Here it is shown how one of 9 films with (10-10) faces can be found with a surface energy within 0.080 J/m² of 1.239 J/m². Each calculation is made with PBEsol in Quantum ESPRESSO 7.5 and covers a single candidate.

From earlier calculations, the mean nearest-neighbour distance is already available for every candidate. These values are shown below.

```
candidate        crystal structure    film  mean nearest-neighbour distance (Å)
GaInO3(10-10)             P6_3/mmc   5.8 Å                                 1.96
TaNbN2(10-10)                P-3m1   5.0 Å                                 2.10
Pb6Te5Se(10-10)              P-3m1  11.7 Å                                 3.03
NaLaTe2(10-10)                R-3m   4.0 Å                                 3.00
ZnTe(10-10)               wurtzite  14.8 Å                                 2.59
ZnSe(10-10)               wurtzite  10.3 Å                                 2.39
Ti2NCl(10-10)                P-3m1  10.5 Å                                 2.13
Ta2NbC3(10-10)               P-3m1   8.2 Å                                 2.08
GaAgO2(10-10)                 R-3m   5.2 Å                                 1.90
```

For films with (10-10) faces, the mean nearest-neighbour distance and the surface energy have mostly moved in opposite directions in earlier results: a larger mean nearest-neighbour distance went with a lower surface energy. The next candidate is chosen on this basis. The calculation is first made for Pb6Te5Se(10-10), giving 0.433 J/m². The value is too low. The next candidate is therefore ZnTe(10-10), whose mean nearest-neighbour distance of 2.59 Å is smaller, and 0.295 J/m² is found for it. The rule of thumb does not hold for ZnTe(10-10): its result has moved away from the target. Other factors besides mean nearest-neighbour distance must play a part, and the search is continued. A smaller mean nearest-neighbour distance should bring the value up, so Ti2NCl(10-10) is chosen, with 2.13 Å. Its result is 0.674 J/m². This result is too low, so a crystal with a smaller mean nearest-neighbour distance is chosen next: GaAgO2(10-10), whose mean nearest-neighbour distance is 1.90 Å. It gives 1.231 J/m². The target, 1.239 J/m², is met within the tolerance, so the search ends with this crystal after four runs.